**A crystal with a set band gap, sought among crystals that contain germanium**

A search is made among 12 crystals that contain germanium for a band gap of 1.86 eV, within 0.20 eV. One candidate at a time is calculated, with PBE+D3 in CP2K 2026.2. The crystal structures had been relaxed with a different method, PBEsol, before these calculations.

The candidates, with their known mean atomic mass:

| candidate | mean atomic mass (u) |
|---|---|
| BaGe3SnO9 (P-6c2) | 44.1 |
| Mg4Si3GeN8 (P1) | 22.9 |
| SiGe5N8 (F-43m) | 35.9 |
| SiGeO4 (Pc) | 27.5 |
| Zn4Si2GeSnN8 (P1) | 38.8 |
| Ca6GeSnO2 (P4/mmm) | 46.4 |
| Si3GeSnC3 (P3m1) | 39.0 |
| GeC (R-3m) | 42.3 |
| Ge3Sn (R3m) | 84.1 |
| Ge7C (Cm) | 65.1 |
| Zn2SiGeN4 (Pc) | 35.9 |
| Si2GeN4 (P2_1/m) | 26.4 |

Previous results for crystals that contain germanium indicate that a higher mean atomic mass mostly comes with a smaller band gap. Candidates were chosen with this in mind.

For Ge3Sn, taken first, the band gap is 0.00 eV. The value lies below the target. A lower mean atomic mass is therefore sought, and Ge7C, at 65.1 u, gives 0.00 eV. Since the last value falls short of the target, a candidate with a lower mean atomic mass is chosen. Ca6GeSnO2 (46.4 u) gives 0.00 eV. The result is too low, so a crystal with a lower mean atomic mass is taken next: SiGeO4, with 27.5 u. It gives 4.55 eV. Linear estimate: a mean atomic mass of about 38.7 u. Nearest remaining candidate: Zn4Si2GeSnN8, at 38.8 u. Result: 2.06 eV. With this, a crystal matching the target of 1.86 eV is identified. The search ends here.